## Selecting among crystals of space group I-4m2 that contain sulfur by their band gaps

The aim is to find, among 12 crystals of space group I-4m2 that contain sulfur, one with a band gap of 1.4 eV to within 0.1 eV. I compute the band gap for one candidate at a time using HSE06@PBE in GPAW. All structures were relaxed with PBEsol prior to the calculations reported here. I use the known mean atomic mass of the candidates, given below, to guide the search.

| candidate | mean atomic mass (u) |
|---|---|
| MgCd2S3 | 57.55 |
| Cd2HgS3 | 86.93 |
| CaLiAgS2 | 43.80 |
| Zn8Te4SeS3 | 75.54 |
| Zn2CdSe2S | 72.20 |
| NaLiZnS2 | 31.89 |
| Mg2HgSe2S | 73.20 |
| MgCd2Te2S | 89.40 |
| MgHg2S3 | 86.94 |
| Mg3SeS2 | 36.00 |
| Zn2CdSeS2 | 64.38 |
| MgZn2S3 | 41.87 |

For crystals of space group I-4m2 that contain sulfur, earlier results indicate that the band gap is mostly smaller where the mean atomic mass is higher. This guides my choice.

A first calculation for Zn8Te4SeS3 yields 1.8 eV. Since the value is too high, the next candidate should have a higher mean atomic mass. I take Cd2HgS3 (86.93 u), which yields 1.4 eV. This crystal is the one sought, as its value is close enough to 1.4 eV to meet the tolerance.